### Searching among crystals that contain gold for a crystal with a target Fermi velocity

Which of 11 crystals that contain gold has a Fermi velocity of 11.38 ×10⁵ m/s, within 0.30 ×10⁵ m/s? The Fermi velocity is calculated for one candidate at a time with MS2 in VASP 6.6.1. Structural relaxation was not part of these runs. It had been done before, with PBEsol. The following table lists the candidates with their mean atomic mass, which is known beforehand.

```
candidate  structure  mean atomic mass (u)
CuAu          P4/mmm                   130
InAuSb2         P3m1                   139
InCuAu2         P3m1                   143
AlAuO2          P3m1                    64
AgAu2Sn        P-6m2                   155
AuSn       NiAs type                   158
CuAu2Sn        P-6m2                   144
InAuO         P4/mmm                   109
InAgAu2         P3m1                   154
YAuSeO           R3m                    95
InCoAu2         P3m1                   142
```

The choice of candidates is guided by a trend seen in earlier results for crystals that contain gold: where the mean atomic mass is higher, the Fermi velocity is mostly higher as well.

Starting with AgAu2Sn, the calculated Fermi velocity is 8.15 ×10⁵ m/s. Since the value is too low, the next crystal should have a higher mean atomic mass. The choice is AuSn, at 158 u, and it yields 11.55 ×10⁵ m/s. The result matches the target of 11.38 ×10⁵ m/s within the tolerance, and this crystal is the one sought. The search ends after two runs.